The aim is to find, among 9 crystals of four elements, one with an elastic constant C12 of 140 GPa, give or take 4 GPa. Candidates are calculated one by one with SevenNet-0 in SevenNet 0.13.0.

Each candidate's volume per atom is available from earlier work, summarised here:

```
candidate,structure,volume per atom (Å³)
YGa2InN4,P-42m,14.46
AlGaCdS4,I-4,23.55
Ca3Ag3As2P,P-62m,21.29
MgZnSi2O6,R3,9.19
InFe2Co4Ge,R-3m,12.47
CoNiRuGe6,P3m1,16.15
Sr2LiRuO6,I4/m,12.26
ZrPtRuSi2,I-4m2,15.86
Al2Cu2Au3Sn2,P3m1,18.84
```

Earlier results for crystals of four elements show that those with a larger volume per atom mostly have a lower elastic constant C12, which helps guide the choice.

The search opens with MgZnSi2O6, and the result is 148 GPa.

The result is above the target. Moving to a larger volume per atom, we try InFe2Co4Ge (12.47 Å³), which gives 171 GPa.

The result for InFe2Co4Ge moved away from the target, against the rule of thumb, so volume per atom is not all that counts. The search goes on. Since that is too high, we pick a crystal with a larger volume per atom, namely ZrPtRuSi2 at 15.86 Å³. It gives 141 GPa.

That is a match, which ends the search after three runs.